## Screening of crystals that contain indium with respect to volume per atom

A crystal with a volume per atom of 30.330 Å³, within 0.400 Å³, was searched for among 8 crystals that contain indium. To this end, the volume per atom was computed with VASP 6.6.1, using PBEsol+SOC, for one candidate at a time. Values of the mean atomic mass, available for all candidates beforehand, are collected below.

| candidate | structure | mean atomic mass (u) |
|---|---|---|
| Mg3InC | Pm-3m | 39.95 |
| LiIn | R-3m | 60.88 |
| LiIn | Fd-3m | 60.88 |
| Ti3InC | Pm-3m | 54.09 |
| Sc3InC | Pm-3m | 52.34 |
| InAs | zinc blende | 94.87 |
| InBi2 | P6/mmm | 177.59 |
| InPd | CsCl type | 110.62 |

For crystals that contain indium, earlier results indicate that the volume per atom is mostly larger when the mean atomic mass is higher. This relation was applied in selecting the candidates.

The search was started with Ti3InC, giving 14.812 Å³. As the value was too low, InBi2 was taken next because of its higher mean atomic mass of 177.59 u. A value of 30.489 Å³ was obtained. This crystal matches the target of 30.330 Å³ within the tolerance and was accordingly taken as the result of the search.